## Finding the pressure that gives In3Cu5O4 (C2/m) a chosen density

The target is a density of 7.265 g/cm³ for In3Cu5O4 (C2/m), with a tolerance of 0.100 g/cm³. We vary the pressure and calculate each setting with PBE in VASP. For this question the available settings are 0, 5, 10, 15 and 20 GPa. Intermediate values cannot be run.

At 0 GPa, the first calculation gives 5.671 g/cm³.

The result so far is too low, and pressure raises the density. On that basis the search continues with 10 GPa, which returns 7.255 g/cm³. With this result inside the tolerance, the search is complete. It took two runs in total.